### Density of states near the Fermi level of RuMo (WC type) as a function of biaxial strain in the (0001) plane

The density of states near the Fermi level of RuMo (WC type) was to be brought to 0.82 states/eV per atom, within 0.01 states/eV per atom, by choice of the biaxial strain in the (0001) plane. The runs used LDA in VASP. Only the settings -1.2, 0, +1.2 and +2.4 % were available for the runs.

At 0 %, the first run gave 0.88 states/eV per atom. The value was too high. With only one run, the direction was unknown, so a second run followed at +1.2 %, giving 0.95 states/eV per atom.

A linear estimate from the last two runs put the target at about −1.0 %. The run was made at −1.2 %, the nearest available, and gave 0.82 states/eV per atom. This was within the tolerance, and the search ended after three runs.